I am searching 11 crystals that contain boron for a formation energy of −1.0841 eV/atom, within 0.0600 eV/atom, calculating one candidate at a time with r2SCAN in the unnamed code.

Here is the volume per atom of each candidate, as known from earlier work:

```
candidate,structure,volume per atom (Å³)
Ni6Si2B,P-62m,9.997
InBAsP,Pmm2,19.045
In2B2SbAsN2,R3m,16.136
MgB2,P6/mmm,9.549
NbB,Cmcm,11.417
AlB2N3,R3,7.387
B5SbAs3P,R3m,14.145
Ge2B13,R-3m,9.320
TiB2,P6/mmm,8.511
GaB2Sb2As,P3m1,19.835
GaIn2BSb4,Pm,28.983
```

From what I have seen before for crystals that contain boron, the volume per atom and the formation energy tend to rise together. I pick candidates on that basis.

First run: GaB2Sb2As, with a formation energy of 0.2791 eV/atom. To bring the value down I chose AlB2N3, whose volume per atom of 7.387 Å³ is smaller. Its result is −1.1073 eV/atom. Good enough: this crystal meets the target, and it took two runs.